# The share of Sn replaced by Ge needed for a given lattice parameter c of SnO (P4/nmm)

For SnO (P4/nmm), the question is which share of Sn replaced by Ge gives a lattice parameter c of 4.4726 Å, with a tolerance of 0.0200 Å. The runs use r2SCAN+rVV10 in the unnamed plane-wave code. Calculations are available only at 0, 25, 50, 75 and 100 %.

The first run, at 50 %, gives 4.5542 Å.

This is above the target. One run does not show which way to go, so a second run is made at 0 %. It gives 4.7636 Å.

The last two runs, joined by a straight line, point to about 69 %. The nearest setting on offer is 75 %. It gives 4.4817 Å.

The result is within the tolerance, and with that the search is complete after three runs.